Target: an electron affinity of 3.213 eV for SiGe (P-3m1), within 0.030 eV. Calculations with HSE06 in VASP search over thickness of a hydrogen-capped film with (11-20) faces. Structures were relaxed beforehand with PBE. Runs can be made at 4, 5.9, 7.9 and 9.9 Å and at no other settings.

A first calculation at 5.9 Å yields 2.869 eV.

That is too low, and one run does not show which way to go. A second run at 7.9 Å gives 3.059 eV.

Right direction, too short a step. The next run, at 9.9 Å, gives 3.196 eV.

The result lies within tolerance, and the search is complete after three runs.